At which strain along [010] under uniaxial stress does the density of TaNb2VO10 (Pm) reach 5.061 g/cm³, within 0.004 g/cm³? Calculations with r2SCAN in VASP 6.6.1 answer this. Each candidate setting must come from this list: -2, -1, 0, +1 and +2 %.

The search opens at 0 % with a result of 5.083 g/cm³.

So far the result is too high, and physics points the way: stretching a crystal usually lowers its density. The search therefore tries +2 % and obtains 5.041 g/cm³.

Drawing a straight line through the two latest points puts the target near +1.0 %. At +1 %, the nearest setting we can use, the value is 5.062 g/cm³.

This one is within the tolerance, and the search finishes.